## Search over pressure for a chosen density of TiNi2RuSi8 (P2/m)

Which pressure gives TiNi2RuSi8 (P2/m) a density of 4.990 g/cm³, within 0.009 g/cm³? Each run is a PBEsol calculation in VASP. Only the settings 0, 2, 4 and 6 GPa are open for runs.

First run at 0 GPa: 4.811 g/cm³.

The value so far is too low. Since pressure raises the density, the next setting is 4 GPa, which gives 4.931 g/cm³.

From a linear estimate, the target lies at about 6.0 GPa. Running the nearest setting, 6 GPa: 4.987 g/cm³.

6 GPa gives 4.987 g/cm³, within tolerance. Search done after three runs.